Search for a target substitution energy among point defects in crystals that contain hafnium

Among 14 point defects in crystals that contain hafnium, a crystal with a substitution energy within 0.2 eV of 7.3 eV is sought. Each candidate is calculated in turn with PBEsol, using Quantum ESPRESSO. The following table gives each candidate with its change in volume per atom, taken from earlier calculations.

| candidate | crystal structure | defect | change in volume (%) |
|---|---|---|---|
| HfZn2O4 | spinel | P-doped, cell of 28 atoms | 3.253 |
| HfNbC2 | R-3m | Mo-doped, cell of 28 atoms | -0.634 |
| ZrHfN2 | P4/nmm | O-doped, cell of 32 atoms | 0.163 |
| HfSi2SnO8 | I-4m2 | B-doped, cell of 36 atoms | -1.263 |
| Li2HfMoO6 | R3 | Nb-doped, cell of 40 atoms | 0.875 |
| HfCoSi | half-Heusler | W-doped, cell of 24 atoms | -1.796 |
| Hf3NbN4 | Pm-3m | S-doped, cell of 32 atoms | 2.938 |
| ZrHfC2 | P4/mmm | Ti-doped, cell of 32 atoms | -1.300 |
| BaSr2Hf3O9 | P4/mmm | P-doped, cell of 30 atoms | 4.293 |
| Hf4C3N | Cmmm | B-doped, cell of 32 atoms | 1.090 |
| Zr3HfO8 | I-42m | Y-doped, cell of 24 atoms | 2.172 |
| Sr2ZrHfO6 | I4/m | La-doped, cell of 30 atoms | 0.088 |
| Hf2Mo2CN | Cmmm | B-doped, cell of 24 atoms | 1.381 |
| HfZnCu2S4 | I-4 | Co-doped, cell of 32 atoms | -0.560 |

The choice is guided by earlier results for point defects in crystals that contain hafnium, in which a larger change in volume per atom mostly coincides with a higher substitution energy.

1. A first calculation for Mo-doped HfNbC2 gives 1.3 eV.
2. The result falls short of the target. The next candidate therefore has a larger change in volume per atom: P-doped BaSr2Hf3O9 (4.293 %), which gives 7.3 eV.

This crystal satisfies the tolerance and is the one looked for, and the search concludes after two runs.